Using VASP with PBEsol, we searched for the pressure that brought the minimum direct gap of Al2O3 (R-3c) to 6.600 eV, within a tolerance of 0.030 eV. Only the settings 0, 3, 6, 9 and 12 GPa were available for the calculations.

The search began at 0 GPa, which gave 6.035 eV. Since the opening run at an outermost setting fell short of the target, the search continued on the one remaining side, with 3 GPa, which yielded 6.179 eV.

A linear estimate from the last two runs placed the target near 11.8 GPa. The run at 12 GPa, the closest available setting, yielded 6.581 eV. This value fell within the tolerance, so the search was concluded after three runs.

The runs described above were made in the order shown below.

| pressure (GPa) | minimum direct gap (eV) |
|---|---|
| 0 | 6.035 |
| 3 | 6.179 |
| 12 | 6.581 |